**Determination of the strain along [010] under uniaxial stress at which TiW3 (C2/m) attains a prescribed volume per atom**

The following question is considered: at which strain along [010] under uniaxial stress is a volume per atom of 15.87 Å³ obtained for TiW3 (C2/m), within 0.01 Å³? It is answered by calculations with r2SCAN in VASP 6.6.1. The settings open to calculation are restricted to -2, -1, 0, +1 and +2 %.

The starting point is -2 %, for which 15.82 Å³ is found. Because the current result is too low and stretching a crystal usually gives it more volume, the search proceeds to -1 %. The value found there is 15.87 Å³. The deviation from the target of 15.87 Å³ is within the tolerance, so the search stops here, after two runs in all.